## Which of the crystals that contain indium has the shear modulus I want?

Using SevenNet-0 in SevenNet, I searched 14 crystals that contain indium for a shear modulus of 55 GPa, within 3 GPa, one calculation at a time. Earlier calculations already give the volume per atom of each candidate, and I have collected them in the table below.

```
candidate	volume per atom (Å³)
ScIn3O6 (R3)	12.974
In6AsP5 (C222)	26.792
AlGaInP3 (Imm2)	22.514
GaIn7N8 (Pmm2)	15.607
AlGaInP3 (P3m1)	22.608
YSc2InN4 (Cmmm)	12.743
Na3InO2 (Pmmm)	17.822
AlIn3O6 (R32)	12.060
AlInO3 (cubic perovskite)	10.251
AlInO3 (Imma)	10.328
CuInS2 (P6_3/mmc)	23.400
In3Cu5 (P-6m2)	16.382
MgZnIn4O8 (F-43m)	13.274
In4N3F3 (C2)	14.479
```

Among crystals that contain indium, earlier results suggest that a larger volume per atom mostly goes with a lower shear modulus. That gave me a way to choose. First up is Na3InO2, with a shear modulus of 19 GPa. Since the value is too low, I chose AlInO3 (cubic perovskite), with a volume per atom of 10.251 Å³, which is smaller. The result is 69 GPa. The linear estimate from the last two results is a volume per atom of about 12.371 Å³. AlIn3O6, with 12.060 Å³, is nearest among those left and gives 61 GPa. Fitting a straight line to the last two results suggests a volume per atom of about 13.417 Å³. The nearest remaining candidate, MgZnIn4O8 with 13.274 Å³, gives 48 GPa. Drawing a straight line through the last two results, I expect the target near a volume per atom of 12.620 Å³. The closest candidate left is YSc2InN4, at 12.743 Å³, which gives 79 GPa. Since the value is too high, I chose ScIn3O6, with a volume per atom of 12.974 Å³, which is larger. The result is 56 GPa. ScIn3O6 meets the target with 56 GPa, after six runs.